This search aimed to find, among 10 crystals of four elements, one whose band gap came within 0.1 eV of 1.3 eV. Each candidate was calculated in turn with LDA using GPAW. Relaxation of the crystal structures had been carried out beforehand with PBEsol.

The search made use of the mean atomic mass, known for every candidate, as listed in the following table.

```
candidate   structure  mean atomic mass (u)
LaHfCoAu         Amm2                143.33
Li5PS4Cl2        Amm2                 22.07
In6SbAsP4          Pm                 84.12
Na2Mg2SbAs       Pmma                 48.55
Zr4Hf2CN5        P3m1                 66.99
BaSrTe2O6          Pm                 57.61
Ba2CoCuO6       P-3m1                 49.31
CaZr2PbO6        Amm2                 52.57
TiSnPb2O6        I4mm                 67.70
CaW2PbS6       P4/mmm                 80.73
```

Among crystals of four elements, earlier results had shown that a higher mean atomic mass was mostly accompanied by a smaller band gap. I used this to choose the next candidate. First, Zr4Hf2CN5 was calculated, with a result of 0.0 eV. The value fell short of the target, and Li5PS4Cl2, whose mean atomic mass of 22.07 u was lower, was calculated next. It gave 2.5 eV. A linear estimate from the last two results put the target near a mean atomic mass of 43.63 u. The closest remaining candidate was Na2Mg2SbAs (48.55 u), which gave 0.9 eV. The closest value obtained was 0.9 eV, for Na2Mg2SbAs. The results up to that point, read together with the rule used to choose candidates, indicated that the wanted crystal would have a mean atomic mass between 22.07 u and 48.55 u. Because no remaining candidate had a mean atomic mass within that range, the search was concluded after three runs without a match.